The aim is to find the biaxial strain in the (001) plane that brings the effective hole mass of GeSnO4 (P2_1/c) to 1.55 mₑ, to within 0.02 mₑ. Calculations use PBE in VASP. Only the settings 0, +1, +2 and +3 % are available for runs.

The first run, at +2 %, gives 1.67 mₑ.

That is too high, and one run does not show which way to go, so a second run follows at +1 %. It gives 1.56 mₑ. The target of 1.55 mₑ is thus met within the tolerance after two runs.